## Finding the pressure that gives TaIrO4 (P2_1/c) a chosen lattice parameter a

Calculations with MACE-MPA-0, run in MACE, can tell us at which pressure the lattice parameter a of TaIrO4 (P2_1/c) comes to 4.9191 Å, within a tolerance of 0.0050 Å. It helps to keep in mind that the calculations cover just 0, 5, 10, 15 and 20 GPa, and nothing beyond these settings.

A first calculation at 5 GPa yields 4.9911 Å. The value so far is too high. Since pressure usually shortens the lattice parameters, the next setting to try is 10 GPa, on the side this points to. It gives 4.9632 Å.

Drawing a straight line through the two most recent results points to about 17.9 GPa. We take the closest setting, 20 GPa, and get 4.9167 Å. This is close enough to the target of 4.9191 Å, so the search stops after three runs.